So for ZnO (wurtzite), we're looking for the share of O replaced by S where the lattice parameter a comes out at 3.528 Å, within 0.030 Å. The runs are PBEsol, done in Quantum ESPRESSO. We can't pick any setting we like. We can run at 0, 25, 50, 75 and 100 %, and only there.

The first run is at 25 %, and it gives 3.367 Å. That's too low. One run doesn't tell us which way to go. So we try 50 % next. It gives 3.509 Å. That is within the tolerance. We stop here.